## AlAs (zinc blende): the thickness of a film with (110) faces at which a target band gap is reached

The question is at which thickness of a film with (110) faces the band gap of AlAs (zinc blende) reaches 0.733 eV, within 0.020 eV. It is answered by PBEsol calculations in the unnamed plane-wave code. Runs may be carried out at 6, 10, 14.1 and 18.1 Å, and at no other settings.

The search is started at 10 Å, where 0.696 eV results. The result is too low, and the direction cannot be told from a single run. At 18.1 Å, 0.852 eV is then found. As the target is bracketed by 10 Å and 18.1 Å, the run at 14.1 Å is made next. It gives 0.745 eV. With this, the target of 0.733 eV is met within the tolerance, and the search is ended.

The runs are summarised below in the order in which they were made.

```
thickness (Å),band gap (eV)
10,0.696
18.1,0.852
14.1,0.745
```